This search covers 8 crystals of space group R3m that contain selenium, and the aim is a basal-plane lattice thermal conductivity at 300 K of 2.56 W/(m K) within 0.50 W/(m K). Candidates are calculated one by one with PBEsol in the unnamed code.

For each candidate, the Debye temperature is already known from earlier calculations:

```
candidate,elastic Debye temperature (K)
Zn3CdSeS3,289.95
Al4CdAs4Se,325.42
CuGeAsSe,268.80
Cd5Se4S,188.52
Cd5Te2Se2S,174.40
Cd5TeSeS3,191.04
Hg5Te4Se,137.38
MgCd4Te3Se2,171.68
```

Guiding the choice is a trend seen in earlier results for crystals of space group R3m that contain selenium, where a higher Debye temperature mostly goes with a higher basal-plane lattice thermal conductivity at 300 K.

1. For Zn3CdSeS3, the first candidate, the basal-plane lattice thermal conductivity at 300 K comes out as 11.60 W/(m K).
2. With the result too high, Cd5TeSeS3 is chosen for its lower Debye temperature of 191.04 K. It yields 4.04 W/(m K).
3. According to a straight line through the last two points, a Debye temperature of about 171.68 K should meet the target. The closest remaining choice, MgCd4Te3Se2 at 171.68 K, gives 4.02 W/(m K).
4. This is too high, so a crystal with a lower Debye temperature is next: Hg5Te4Se, with 137.38 K. It gives 1.46 W/(m K).

Based on the results so far and the selection rule, the crystal sought should have a Debye temperature between 137.38 K and 171.68 K. None of the candidates not yet tried lies there, so the search closes after four runs without a match. The closest computed value belonged to Hg5Te4Se: 1.46 W/(m K).